The volume per atom of NiPt4Mo2Si5 (Pm) is to be brought to 14.575 Å³, within 0.009 Å³, by adjusting the strain along [001] under uniaxial stress. Each run is an r2SCAN calculation in VASP. Calculations are available at the following settings only: -2, -1, 0, +1 and +2 %.

The search begins at +2 %, which gives 14.750 Å³. The last value was too high, and stretching a crystal usually gives it more volume. Accordingly, 0 % is tried next and yields 14.655 Å³. A straight line through the last two runs reaches the target at about -1.7 %. The nearest available setting, -2 %, gives 14.571 Å³. That result lies within the tolerance, and the search is complete.